The task is to find, among 10 crystals that contain niobium, the one with a mean nearest-neighbour distance of 2.19 Å within 0.03 Å. Calculations with MACE-MPA-0 in MACE treat the candidates one by one. Below, the table shows the mean atomic mass of each candidate, available beforehand.

```
candidate	structure	mean atomic mass (u)
Sr2ZrNbS2O4	I4/m	48.75
Ba3SrSc2Nb2O12	P4mm	48.37
NbAlSi2O8	I-4m2	25.34
TaNb2P3	P-3m1	76.61
NbAl5Ir2	I4/mmm	76.53
TaNb2AlCo8	Cm	72.10
NbZn2	cubic Laves	74.56
Mg2NbGeO6	R3	31.01
NbAl6W	C2/m	54.83
SrNb2PbO6	I-42m	57.66
```

Among crystals that contain niobium, a higher mean atomic mass mostly goes with a larger mean nearest-neighbour distance, according to earlier results. The search uses this to choose candidates. The first result, for Mg2NbGeO6, is 1.97 Å. The result falls short of the target. The search moves to a higher mean atomic mass and takes Ba3SrSc2Nb2O12 (48.37 u), which gives 2.19 Å. This crystal is the one the search looks for, so the search stops here.